For Al4Te2SeS (P3m1), we are looking for the biaxial strain in the (0001) plane that gives a strain normal to the plane of -1.907 % within 0.200 %. Each run is an r2SCAN+D4 calculation in VASP. Runs are only possible at -3, -1.5, +1.5 and +3 %.

First up is the run at -3 %, which gives 1.605 %. So far the result is too high. Since a crystal that is stretched in a plane usually gets thinner across it, we moved to +1.5 % next, and that gave -0.877 %.

Following a straight line through the last two runs, the target should be near +3.4 %. At +3 %, the nearest setting available, we get -1.835 %. This meets the target of -1.907 % within the tolerance, and the search is finished.